This page tracks a search through 14 crystals of space group Cm for a transverse speed of sound of 5.050 km/s within 0.100 km/s, with each candidate calculated separately in UPET 0.3.1 at the PET-OMat-S level. Below, each candidate is shown with its mean atomic mass, known beforehand.

| candidate | mean atomic mass (u) |
|---|---|
| SiGe4C | 55.10 |
| AlGa2In2As5 | 77.07 |
| Al2Ga3Sb4P | 78.11 |
| Al2Ga3Sb3P2 | 69.04 |
| MgZn2HgTe4 | 108.26 |
| AlGa5N6 | 38.30 |
| Hf2SiC3 | 70.18 |
| BeCdSeS | 58.11 |
| Ga3In2Sb4As | 100.08 |
| GaIn2SbAs2 | 95.16 |
| MgZn3Se4 | 67.04 |
| Al6Co2Ni3Cu | 43.28 |
| Zn3HgSe2S2 | 77.35 |
| VSi5SnC5 | 30.84 |

For crystals of space group Cm, earlier results suggest that the mean atomic mass and the transverse speed of sound mostly move in opposite directions, so those with a higher mean atomic mass tend to have a lower transverse speed of sound. This guides the choice.

Starting with Zn3HgSe2S2, the transverse speed of sound is 2.092 km/s. Because the result is too low, we choose VSi5SnC5 next, whose mean atomic mass of 30.84 u is lower. Its value is 5.110 km/s. This crystal therefore fulfils the search, which ends after two runs.